Which of 12 crystals of space group I4/mmm that contain germanium reaches a volume per atom of 19.41 Å³, within 0.40 Å³, is settled by calculation. With PBE in VASP, the candidates are treated one at a time. What we know in advance is the mean atomic mass of each candidate, shown in the table below.

| candidate | mean atomic mass (u) |
|---|---|
| Ge3Se | 74 |
| SiGe2 | 58 |
| Ge2SnTe3 | 108 |
| GeP5 | 38 |
| Ca5GeN2 | 38 |
| GeSb2 | 105 |
| CaGe2N3 | 38 |
| Si3Ge | 39 |
| Cd2Ge | 99 |
| Ge2Sn3 | 100 |
| Ga2Ge | 71 |
| GeSe3 | 77 |

For crystals of space group I4/mmm that contain germanium, previous results indicate that the mean atomic mass and the volume per atom tend to rise together, those with a higher mean atomic mass mostly having a larger volume per atom. We use this to pick candidates. The search starts with SiGe2. Its volume per atom is 18.22 Å³. The result lies below the target. We therefore turn to a crystal with a higher mean atomic mass, namely Ge3Se (74 u), and obtain 20.71 Å³. The two latest results, taken on a straight line, point to a mean atomic mass of roughly 66 u. We choose Ga2Ge, whose mean atomic mass of 71 u is the nearest remaining, and obtain 19.17 Å³. The result meets the target of 19.41 Å³ within the tolerance, and this crystal is the one sought.